Runs with GFN1-xTB in tblite 0.8.0 are used to determine the biaxial strain in the (001) plane at which Si5Sn (I-4m2) has a density of 3.107 g/cm³, within 0.009 g/cm³. The settings open to calculation are limited to -3, -1.5, 0, +1.5 and +3 %.

Starting at -3 %, the result is 3.159 g/cm³.

At this stage the result is too high. It is known that stretching a crystal usually lowers its density, so the search moved to -1.5 %, which gave 3.111 g/cm³. This meets the target within the tolerance, so the search is complete after two runs.